Target mean nearest-neighbour distance for LuB2 (P6/mmm) and the share of Lu replaced by Hf that gets there

For LuB2 (P6/mmm), at which share of Lu replaced by Hf does the mean nearest-neighbour distance come to 2.041 Å within 0.002 Å? This is settled by PET-OMAD-S calculations in UPET. Worth bearing in mind that runs are limited to 0, 33.3, 66.7 and 100 %.

First run at 33.3 %: 2.056 Å. Too high so far. A second run at 100 % is needed to see which way to move. Result: 2.037 Å. Since the results at 33.3 % and 100 % bracket the target, we try 66.7 %, which lies between them, and get 2.048 Å. No setting hits the target. 66.7 % and 100 % are neighbours and 2.041 Å lies between their results, but neither is within the tolerance. Closest is 100 % at 2.037 Å. A straight line between the two reaches 2.041 Å at about 88 %.

Table of runs below, listed in the order they were carried out.

| share replaced (%) | mean nearest-neighbour distance (Å) |
|---|---|
| 33.3 | 2.056 |
| 100 | 2.037 |
| 66.7 | 2.048 |